The question addressed here is at which share of Si replaced by Ge the lattice parameter a of TiNbSi4 (Amm2) reaches 3.595 Å, within 0.002 Å, and it is answered by PBEsol calculations in VASP 6.6.1. Calculations are available only at 0, 5, 12.5 and 25 %, so the answer can be given only in terms of these settings.

A first calculation at 25 % gives a value of 3.610 Å. The opening run used a setting at the limit of the range, and its value turned out to be too high. This left only one side of the range open, so the search moved on to 12.5 %, where the value was 3.596 Å. The target is met at 12.5 %, where the value comes to 3.596 Å, and two runs were needed in all.